## Finding the biaxial strain in the (0001) plane that gives CrMoCN (P3m1) a chosen Fermi velocity

At which biaxial strain in the (0001) plane does the Fermi velocity of CrMoCN (P3m1) reach 4.19 ×10⁵ m/s within 0.02 ×10⁵ m/s? Determined by calculations with r2SCAN+rVV10 in VASP. Runs are possible only at -2, -1, 0, +1 and +2 %.

At 0 %: 4.09 ×10⁵ m/s. The value is too low, and the direction is not yet known. A second run at −1 % gives 4.19 ×10⁵ m/s. The search is complete after two runs, as this result lies within tolerance.